**Finding a crystal with a target minimum optical phonon frequency among crystals of space group P-3m1**

Which of 10 crystals of space group P-3m1 reaches a minimum optical phonon frequency of 58 cm⁻¹ within 6 cm⁻¹? I address this with PBEsol calculations in Quantum ESPRESSO, one candidate after another.

For guidance, the table below gives the known mean atomic mass of each candidate.

<table>
<tr><th>candidate</th><th>mean atomic mass (u)</th></tr>
<tr><td>Y2O3</td><td>45.16</td></tr>
<tr><td>VMoC2</td><td>42.73</td></tr>
<tr><td>MnFeTe2</td><td>91.50</td></tr>
<tr><td>GaInCu2O4</td><td>46.95</td></tr>
<tr><td>Li2SnN2</td><td>32.12</td></tr>
<tr><td>CrFeTe2</td><td>90.76</td></tr>
<tr><td>Li2ZrN2</td><td>26.62</td></tr>
<tr><td>Al3NiRh2</td><td>57.58</td></tr>
<tr><td>In3Te2S</td><td>105.29</td></tr>
<tr><td>Ba2SrSi6</td><td>58.98</td></tr>
</table>

In earlier results for crystals of space group P-3m1, candidates with a higher mean atomic mass mostly showed a lower minimum optical phonon frequency. I choose the next candidate accordingly.

For the first candidate, Ba2SrSi6, the calculation gives 65 cm⁻¹. Too high. A crystal with a higher mean atomic mass comes next, namely CrFeTe2 at 90.76 u, which gives 151 cm⁻¹. With CrFeTe2, the value moved away from the target. Evidently the mean atomic mass is not the only factor at play. Since the value is too high, the next candidate should have a higher mean atomic mass. I take In3Te2S (105.29 u), which yields 62 cm⁻¹. The value agrees with 58 cm⁻¹ within the tolerance, so this crystal is the answer to the search.